Among 12 crystals of space group I-4m2, we want one whose volume per atom comes to 23.9 Å³, within 0.8 Å³. Calculations run one candidate at a time with PBEsol in SIESTA. The table below lists the mean atomic mass of each candidate, which is already known.

```
candidate	mean atomic mass (u)
AlIn2Sb3	104
Al3As2P	44
HfNbO4	56
GaGeBiS4	69
TlAgTe2	142
Mg7Se2S5	35
GeSn	96
KAlF4	24
Al2GaSb3	81
NbAlO4	31
TiNbO4	34
Ge5SnPb4	131
```

Among crystals of space group I-4m2, a higher mean atomic mass has mostly gone with a larger volume per atom in earlier results. We use that to guide the choice.

To start, we calculate NbAlO4 and get 11.5 Å³.

Below the target. GeSn has a higher mean atomic mass, 96 u, and gives 23.2 Å³.

That matches the target of 23.9 Å³, and the search ends after two runs.